Progress report: searching crystals that contain molybdenum for a given Debye temperature

The task is to find, among 14 crystals that contain molybdenum, a crystal whose Debye temperature is 473.06 K to within 7.00 K. Each candidate is calculated separately using MACE 0.3.16 with MACE-MPA-0.

I start from earlier calculations, which give the volume per atom for every candidate:

```
candidate	structure	volume per atom (Å³)
Ta2VMoC2	P3m1	12.826
W6Mo	R-3	15.965
TiCu2AgMo	I4mm	14.914
NbCo6Mo	P4/mmm	12.050
TaMo2	CdI2 type	16.442
Ti2NiMo	P4/mmm	14.836
Al4NiRhMo2	R-3m	13.833
NiMo	P4/mmm	13.401
AgMo	Cmmm	16.552
PdRh7Mo	Imm2	14.492
Ti2CrMo3N6	P-31m	9.682
HfMoGe	I4mm	17.462
Ta4CoRuMo2	R-3m	15.947
TaMo	Cmmm	16.809
```

Among crystals that contain molybdenum, earlier results show that a larger volume per atom mostly goes with a lower Debye temperature. I let this guide which candidate to try.

The first calculation, for PdRh7Mo, gives 445.93 K. The value is too low. So the next pick is Al4NiRhMo2, whose volume per atom is smaller, at 13.833 Å³. It gives 385.63 K. The rule of thumb failed for Al4NiRhMo2, whose result moved away from the target. The volume per atom alone does not settle it, so the search continues. Since the result is too low, I moved to NbCo6Mo, whose volume per atom is smaller at 12.050 Å³. The result is 474.99 K. That result, 474.99 K for NbCo6Mo, is close enough to 473.06 K, and the search ends here after three runs.